In this exercise, the biaxial strain in the (001) plane is varied until the density of states near the Fermi level of Ti2N (I4_1/amd) equals 0.53 states/eV per atom within 0.01 states/eV per atom. The values are calculated with PBE using VASP. The admissible settings for a run are -3, -1.5, 0, +1.5 and +3 %. No other values can be treated.

At 0 %, the initial run gives 0.44 states/eV per atom. The value falls short of the target, but one run does not tell us which way to proceed. We therefore try +3 %, which gives 0.53 states/eV per atom. The result therefore meets the target within the tolerance. In total, two runs were needed.